**The strain along [110] under uniaxial stress at which SiC (zinc blende) reaches a target volume per atom**

The aim is to find the strain along [110] under uniaxial stress that gives SiC (zinc blende) a volume per atom of 10.331 Å³, to within 0.010 Å³. We run calculations with PBEsol in VASP to find it. Only the following settings are possible for the runs: -2.4, -1.6, -0.8 and 0 %.

At 0 %, the first run gives 10.354 Å³. The result was too high, so the setting had to change. From physics, stretching a crystal usually gives it more volume. This points to -1.6 %, which gave 10.238 Å³. The results at -1.6 % and 0 % are on either side of the target. We try -0.8 %, which lies between them. This gives 10.296 Å³. The search ends without a match. The target is 10.331 Å³. The results for -0.8 % and 0 % lie on either side of it, but neither is close enough. The best is 0 %, which gave 10.354 Å³. Linear interpolation puts the target at about -0.32 %.